## Search over pressure for a target density in SrTiO3 (cubic perovskite)

The aim is to find the pressure for which SrTiO3 (cubic perovskite) has a density of 5.30 g/cm³, with a tolerance of 0.01 g/cm³. Each run is a calculation with PBEsol in the unnamed code. Calculations are available only at the following settings: -1, 0, 0.3, 0.7, 1.5, 3, 5, 7.5 and 10 GPa.

The first run, at 0 GPa, gives 5.17 g/cm³.

The value so far is too low. Since pressure raises the density, the next run moves to 1.5 GPa, which gives 5.21 g/cm³.

The last two runs, joined by a straight line, point to about 4.87 GPa. The nearest available setting is 5 GPa. It gives 5.30 g/cm³.

The result lies within the tolerance, and no further runs are needed.